One candidate at a time, calculations with SCAN in VASP determine the electron affinity until one of 10 films that contain chlorine gives 3.197 eV within 0.100 eV. Before these calculations, a relaxation with PBEsol fixed the crystal structures. The table below lists the band gap for each candidate, taken from earlier calculations.

<table>
<tr><th>candidate</th><th>crystal structure</th><th>film</th><th>band gap (eV)</th></tr>
<tr><td>NaCl(001)</td><td>rock salt</td><td>11.2 Å</td><td>5.9</td></tr>
<tr><td>Na2HCl(11-20)</td><td>–</td><td>7 Å, Cl at the surface</td><td>3.9</td></tr>
<tr><td>Mg2AsCl(11-20)</td><td>R3m</td><td>8.7 Å</td><td>1.3</td></tr>
<tr><td>Rb2PdCl6(111)</td><td>Fm-3m</td><td>22.7 Å</td><td>1.6</td></tr>
<tr><td>Na4H2ICl(11-20)</td><td>–</td><td>7 Å, I at the surface</td><td>3.9</td></tr>
<tr><td>LiInAsCl(11-20)</td><td>R3m</td><td>4.2 Å</td><td>2.4</td></tr>
<tr><td>Mg3H2Cl4(100)</td><td>–</td><td>7 Å, Cl at the surface</td><td>5.0</td></tr>
<tr><td>RbGeCl3(100)</td><td>P2_1/m</td><td>16.4 Å</td><td>4.1</td></tr>
<tr><td>Mg3H2I2Cl2(100)</td><td>–</td><td>7 Å, I at the surface</td><td>2.9</td></tr>
<tr><td>KTlCl2(10-10)</td><td>P-3m1</td><td>15.0 Å</td><td>4.1</td></tr>
</table>

Earlier results for films that contain chlorine show that those with a larger band gap mostly have a smaller electron affinity. This guides the choice of candidates. The first result, for Na4H2ICl(11-20), is 1.664 eV. The result falls short of the target. The search moves to a smaller band gap and takes LiInAsCl(11-20) (2.4 eV), which gives 3.203 eV. This matches the target of 3.197 eV, and the search ends after two runs.